Which biaxial strain in the (0001) plane gives the wanted band gap for ZnS (P6_3mc)

Question: at which biaxial strain in the (0001) plane does the band gap of ZnS (P6_3mc) come to 2.145 eV, within 0.005 eV? I answer it with LDA calculations in GPAW. I have no settings other than 0, +0.5, +1 and +1.5 % to work with.

I begin with +0.5 % and get 2.132 eV. Too low. One run does not show which way to go, so I try +1 %. It gives 2.081 eV.

Further from the target than before. I switch sides and run 0 %, which gives 2.144 eV. This is close enough to 2.145 eV. The search ends after three runs.